**Tuning the band gap of Cs2Se (Pnma) by thickness of a film with (001) faces**

The question is which thickness of a film with (001) faces gives Cs2Se (Pnma) a band gap of 1.382 eV, within 0.010 eV. Runs at several settings with LDA in CP2K answer it. All geometries had been relaxed with r2SCAN prior to the calculations reported here. For reference, the available settings are 5.3, 10.7, 16 and 21.4 Å, and no others.

The search starts at 21.4 Å, with a result of 1.430 eV. A value above the target at the outermost setting leaves settings on one side only. The next, 16 Å, yields 1.414 eV. That was a step in the right direction, though too short. At 5.3 Å, further along, the result is 1.149 eV. The results at 5.3 Å and 16 Å fall on either side of the target. A run at 10.7 Å, in between, gives 1.375 eV. This lies within the tolerance, so the search ends after four runs.